## Reaching a chosen in-plane stress in TiSiC2 (P6_3mc) by adjusting the biaxial strain in the (0001) plane

We determine the biaxial strain in the (0001) plane at which the in-plane stress of TiSiC2 (P6_3mc) reaches -7.6 GPa within 0.7 GPa, using PBE calculations in VASP. The accessible settings are limited to -2, -1, +1 and +2 %.

We start at +1 % and obtain 3.3 GPa. Because more stretching needs more tensile stress, a result that is too high points to -2 % as the next setting. This run gives -7.3 GPa. This value is within the tolerance, and the search stops here after two runs.